Among 9 crystals that contain aluminium, find one with a mean nearest-neighbour distance of 2.4199 Å (tolerance 0.0200 Å). Calculations: PET-OMat-S in UPET, one candidate per run. The table gives the mean atomic mass, known beforehand for all candidates.

| candidate | mean atomic mass (u) |
|---|---|
| KAlSiO4 (P6_3) | 22.6 |
| AlGaCu2Te4 (Pc) | 91.8 |
| AlGa2In3N6 (C2/m) | 49.6 |
| Al5In3Sb8 (Cm) | 90.8 |
| Al4SbAs3 (Pm-3m) | 56.8 |
| Sc2AlGaN4 (P-1) | 30.3 |
| AlGa4In3P8 (Pm) | 56.1 |
| Al2AsP (P3m1) | 40.0 |
| AlInAsP (R3m) | 61.9 |

Among crystals that contain aluminium, those with a higher mean atomic mass have mostly had a larger mean nearest-neighbour distance in earlier results. That guides which candidate to try.

First candidate AlInAsP, result 2.4509 Å. Above the target. A lower mean atomic mass is tried with Al4SbAs3 (56.8 u), which gives 2.7212 Å. Al4SbAs3 breaks the rule of thumb and moves away from the target. The mean atomic mass isn't everything. Since the value is too high, the next candidate is Sc2AlGaN4, whose mean atomic mass is lower (30.3 u). Result: 2.1180 Å. A straight line through the last two results puts the target at a mean atomic mass of about 43.6 u. Closest among those left is Al2AsP (40.0 u), which gives 2.4129 Å. This crystal fits, so the search stops.